For Ta3VO10 (Pm), the pressure is varied until the minimum direct gap equals 1.844 eV within 0.010 eV. Each run uses LDA in VASP. Only the settings 0, 3, 6 and 12 GPa are accessible to the calculations.

At 0 GPa, the first calculation yields 1.669 eV. Because the starting setting lies at the edge of the range and its result is too low, the remaining settings all lie on one side. Of these, 3 GPa is run next and yields 1.745 eV.

A straight line through the last two runs reaches the target at about 6.9 GPa. The nearest available setting is 6 GPa, which gives 1.800 eV. The direction was right, the step too short. A run at 12 GPa gives 1.868 eV. The search stops here without success. 1.844 eV falls between the results for 6 GPa and 12 GPa, which are adjacent settings, and neither comes within the tolerance. The nearest value, 1.868 eV, belongs to 12 GPa. Interpolating linearly gives about 9.9 GPa for the target.